Which of 13 crystals of space group I-42d that contain phosphorus has a minimum optical phonon frequency of 131.1 cm⁻¹, within 3.0 cm⁻¹? We calculate the minimum optical phonon frequency for one candidate at a time with r2SCAN in the unnamed code.

For each candidate the mean nearest-neighbour distance is already known from previous calculations, as shown below.

```
candidate  mean nearest-neighbour distance (Å)
GeSnP2                                   2.457
MgSiP2                                   2.326
NaPN2                                    1.829
MgGeP2                                   2.384
SiSnP2                                   2.402
ZnGeP2                                   2.340
GePbP2                                   2.482
SiPbP2                                   2.428
GaAlP2                                   2.366
CdGeP2                                   2.394
In2AsP                                   2.583
CuPN2                                    1.760
CdPbP2                                   2.589
```

Earlier results for crystals of space group I-42d that contain phosphorus show that those with a larger mean nearest-neighbour distance mostly have a lower minimum optical phonon frequency. This guides the choice of the next candidate.

Starting with ZnGeP2, we get 101.6 cm⁻¹. Since the value is below the target, the next choice is MgSiP2, whose mean nearest-neighbour distance is smaller at 2.326 Å. The result is 132.5 cm⁻¹. This crystal meets the target of 131.1 cm⁻¹, and the search stops here.